Memo: strain along [001] under uniaxial stress needed to reach a target volume per atom for Gd2CuO4 (I4/mmm)

To find the strain along [001] under uniaxial stress that brings the volume per atom of Gd2CuO4 (I4/mmm) to 12.95 Å³ (within 0.01 Å³), a series of PBE calculations was run in VASP. Only the following settings can be checked: -1.5, -1, -0.5 and 0 %.

Run 1 was made at 0 % and gave 13.09 Å³. At this stage the value is too high. Given that stretching a crystal usually gives it more volume, -1 % is the setting to try. It returns 12.99 Å³. From the last two points, a linear estimate places the target at about -1.40 %. The run at -1.5 %, the closest setting, returns 12.95 Å³. The result meets the target (12.95 Å³) within tolerance. Search complete.